Task: find which of 11 crystals of space group Fm-3m has a transverse speed of sound of 3.921 km/s, within 0.090 km/s. The transverse speed of sound is calculated for one candidate at a time with SevenNet-0 in SevenNet. Table of mean nearest-neighbour distances for all candidates, taken from earlier calculations:

```
candidate  mean nearest-neighbour distance (Å)
Sr2HfTiO6                                 2.16
Ba6SnPbO2                                 3.00
RbLi2BiI6                                 3.38
Rb2CdHgF6                                 2.45
Ca6SnPbO2                                 2.63
Ca2TiRuO6                                 2.11
CoPt7                                     2.78
CsRbSb2O6                                 2.24
Sr2TiTaO6                                 2.17
Sr6SnPbO2                                 2.82
Ca6SnO8                                   2.28
```

The choice of candidates follows a trend seen earlier for crystals of space group Fm-3m. Where the mean nearest-neighbour distance is larger, the transverse speed of sound is mostly lower.

Ba6SnPbO2 is calculated first and gives 1.656 km/s.

Too low. Moving to a smaller mean nearest-neighbour distance, Sr2HfTiO6 (2.16 Å) is calculated and yields 3.877 km/s.

The search ends here with this crystal. Total: two runs.